# Finding a crystal with a chosen change in volume per atom among bismuth-doped crystals that contain tin

Task: among 12 bismuth-doped crystals that contain tin, find one with a change in volume per atom of 0.90 %, within 0.07 %. I compute one candidate at a time, using PBEsol in the unnamed plane-wave code. Known distances to the site's neighbours of the candidates, from earlier calculations:

```
candidate	crystal structure	defect	mean distance to neighbours (Å)
Cu2ZnSnSe4	I-42m	Bi-doped, cell of 32 atoms	2.6819
ZnCuAgSnTe4	I-4	Bi-doped, cell of 32 atoms	2.9697
CuAgHgSnS4	I-4	Bi-doped, cell of 32 atoms	2.6348
SnO2	Cmmm	Bi-doped, +1% biaxial strain in the (110) plane, cell of 24 atoms	2.1795
CoSn2	I4/mcm	Bi-doped, cell of 24 atoms	3.1599
In4Sn3Pb	I-42m	Bi-doped, cell of 32 atoms	3.1296
Sn3Pb3Se5S	P3m1	Bi-doped, cell of 48 atoms	2.9127
VCo2Sn	Heusler	Bi-doped, cell of 32 atoms	2.6167
Cu2HgSnTe4	I-42m	Bi-doped, cell of 32 atoms	3.0278
Sr4SnO6	R-3c	Bi-doped, cell of 44 atoms	2.2467
CdSnSb2	R3m	Bi-doped, cell of 28 atoms	3.0346
SnPb5Te4S2	Pm	Bi-doped, cell of 24 atoms	3.0556
```

I rely on a trend seen in earlier results for bismuth-doped crystals that contain tin: a larger distance to the site's neighbours usually means a smaller change in volume per atom.

First candidate: Bi-doped SnO2. Result: 1.53 %.

Too high. Moving to a larger distance to the site's neighbours, the next choice is Bi-doped VCo2Sn (2.6167 Å), which yields 0.94 %.

That matches 0.90 %, so the search ends here.